The biaxial strain in the (010) plane at which ZrWMo2N4 (P2/m) reaches a chosen volume per atom

The question is which biaxial strain in the (010) plane gives ZrWMo2N4 (P2/m) a volume per atom of 10.923 Å³, to within 0.030 Å³, and it is answered by PBE calculations in SIESTA. Here the available settings are -2, -1, 0, +1 and +2 %, and results exist for no others.

We begin at 0 % and obtain 10.663 Å³. As the value we have is too low, we use the fact that stretching a crystal usually gives it more volume to decide where to go next. This points to +1 %, for which the calculation gives 10.795 Å³. A straight line through the last two runs reaches the target at about +2.0 %. The nearest available setting is +2 %, which gives 10.927 Å³. The result agrees with 10.923 Å³ to within the tolerance, and no further runs are needed.